Among 15 crystals of three elements, the aim is one with a longitudinal speed of sound of 3.4 km/s, within 0.1 km/s. Candidates are calculated one after another with LDA in SIESTA.

For each candidate, the mean nearest-neighbour distance is known from previous calculations:

```
candidate          mean nearest-neighbour distance (Å)
GaAlSb2 (P-4m2)                                 2.6423
In2AsP (P-4m2)                                  2.5668
GaInSb2 (R3m)                                   2.6818
MgHgS2 (P6_3mc)                                 2.4705
AlIn2As3 (P-3m1)                                2.7218
MgCd2F6 (P-3m1)                                 2.1824
Sc2AlN3 (P-3m1)                                 2.1384
Zn2TeSe (R3m)                                   2.4826
ScAlAs2 (P4/mmm)                                2.6446
MgZnSe2 (Pmc2_1)                                2.4666
AgInTe2 (I-42d)                                 2.7322
LiTaO2 (P6_3/mmc)                               2.0853
Al2InAs3 (I-4m2)                                2.4771
Li2CuSb (F-43m)                                 2.6834
Zn2HgS3 (R3m)                                   2.3484
```

Among crystals of three elements, a larger mean nearest-neighbour distance has mostly gone with a lower longitudinal speed of sound in earlier results. That guided the choice here. Zn2HgS3 comes first. The calculation gives 4.3 km/s. The value is too high, so a larger mean nearest-neighbour distance is needed. MgZnSe2, at 2.4666 Å, gives 4.5 km/s. Against the rule of thumb, MgZnSe2 moved the value away from the target. The mean nearest-neighbour distance evidently does not decide alone. I continued from there. Since the value is too high, the next choice is GaAlSb2, whose mean nearest-neighbour distance is larger at 2.6423 Å. The result is 4.5 km/s. The result is above the target, so I took AgInTe2, with a larger mean nearest-neighbour distance of 2.7322 Å. It gives 3.4 km/s. This is the crystal in question. The search is finished after four runs.